The question here is which biaxial strain in the (110) plane brings the minimum direct gap of SrF2 (fluorite) to 10.267 eV, within 0.010 eV. I ran G0W0@PBE in ABINIT 10.8.3 to find it. Before these calculations I relaxed the structures with PBEsol. The available runs cover -1.2, 0, +1.2 and +2.4 % and nothing in between.

My first calculation is at 0 %. It gives 10.367 eV. Since the result is too high and one point gives no direction, I add a run at +1.2 %. It gives 10.262 eV. This result meets the target within the tolerance, and two runs were enough. Between the runs, the interpolated setting for exactly 10.267 eV is about +1.14 %.